Films with (11-20) faces with a given ionisation energy

Target: an ionisation energy of 6.75 eV (within 0.07 eV) among 16 films with (11-20) faces. Candidates are calculated one at a time with LDA using GPAW. The geometries were relaxed with PBE prior to these calculations.

For each candidate, the band gap is known from earlier calculations:

\begin{tabular}{lrrr}
\hline
candidate & crystal structure & film & band gap (eV) \\
\hline
In2AsP(11-20) & R3m & 6.4 Å & 0.6 \\
Cd2AsCl(11-20) & P3m1 & 9.0 Å & 0.6 \\
CaGa2Sb2(11-20) & R-3m & 4.4 Å & 0.8 \\
In2SbAs(11-20) & P3m1 & 9.1 Å & 0.8 \\
Cd2SeS(11-20) & R-3m & 4.0 Å & 1.0 \\
Ga4BiSbP2(11-20) & – & 8 Å, Bi at the surface & 0.9 \\
GaAlN2(11-20) & P3m1 & 4.8 Å & 1.5 \\
Ga4SbAsP2(11-20) & – & 8 Å, As at the surface & 1.2 \\
NaInF4(11-20) & R-3m & 7.8 Å & 3.9 \\
Ca2Zn2SeS3(11-20) & P3m1 & 6.3 Å & 2.2 \\
In6BiSb3As2(11-20) & – & 7 Å, As at the surface & 0.3 \\
ZnCd2Te3(11-20) & P3m1 & 4.6 Å & 2.1 \\
BN(11-20) & wurtzite & 6.4 Å & 3.5 \\
AlGa2P3(11-20) & P3m1 & 7.8 Å & 1.2 \\
MgCdTe2(11-20) & R3m & 7.0 Å & 1.8 \\
GaInSbP(11-20) & R3m & 4.3 Å & 1.5 \\
\hline
\end{tabular}

In earlier results for films with (11-20) faces, those whose band gap is larger mostly have a higher ionisation energy. The selection follows this rule, restricted to films with (11-20) faces.

The search begins with NaInF4(11-20), whose ionisation energy comes out at 8.46 eV. Too high: the search moves to a smaller band gap, choosing ZnCd2Te3(11-20) (2.1 eV). The result is 5.61 eV. The next candidate, BN(11-20), has a larger band gap of 3.5 eV and gives 6.78 eV. This matches the target of 6.75 eV within the tolerance, so the crystal is the one looked for.